# The maximum zone-centre phonon frequency without LO shift across crystals that contain aluminium: a search for a set value

The aim is to identify, among 10 crystals that contain aluminium, a crystal whose maximum zone-centre phonon frequency without LO shift is 509.40 cm⁻¹ within 10.00 cm⁻¹. Candidates are calculated sequentially with SevenNet-l3i5, using SevenNet. For each candidate, the mean nearest-neighbour distance from earlier calculations is given in the following table.

\begin{tabular}{lrr}
\hline
candidate & structure & mean nearest-neighbour distance (Å) \\
\hline
Hf4AlGeC2 & P-6m2 & 2.44 \\
LiAlS2 & P3m1 & 2.25 \\
Zr3Al3PdRh2 & P-62m & 2.71 \\
AlInCu3O6 & R3m & 1.96 \\
Ti2AlRu & P4/mmm & 2.69 \\
Al2CuSe4 & spinel & 2.46 \\
Al3NiAg & P3m1 & 2.50 \\
AlCuPtRu2 & I4mm & 2.58 \\
AlGa2SbN4 & P-42m & 1.99 \\
SrAl2SnO6 & I-42m & 2.00 \\
\hline
\end{tabular}

Within crystals that contain aluminium, earlier results associate a larger mean nearest-neighbour distance mostly with a lower maximum zone-centre phonon frequency without LO shift, which guides the choice.

The first candidate is AlCuPtRu2, with a calculated maximum zone-centre phonon frequency without LO shift of 362.57 cm⁻¹. This is below the target, so a crystal with a smaller mean nearest-neighbour distance is taken next: LiAlS2, with a mean nearest-neighbour distance of 2.25 Å. It gives 577.78 cm⁻¹. A linear estimate from the last two results puts the target near a mean nearest-neighbour distance of 2.35 Å. The nearest remaining candidate is Hf4AlGeC2 (2.44 Å), which yields 511.23 cm⁻¹. With this result the target of 509.40 cm⁻¹ is met within the tolerance, and the search among the crystals ends here.